The question is at which pressure the lattice parameter a of HfTiO4 (P-4m2) reaches 3.448 Å, to within 0.002 Å. Calculations with Quantum ESPRESSO at the PBEsol level are used to answer it. Calculations are, however, available only at 0, 3, 6, 9 and 12 GPa, so the answer must be drawn from these settings alone.

Starting at 0 GPa, one obtains 3.472 Å. Because pressure usually shortens the lattice parameters, a value that is too high indicates which side of the range to explore. The next run, at 3 GPa, yields 3.459 Å. Taking the last two results to lie on a straight line gives an estimate of about 5.5 GPa, and the run is made at the nearest available setting, 6 GPa. It gives 3.447 Å. The target of 3.448 Å is thereby met to within the tolerance, and the search stops here.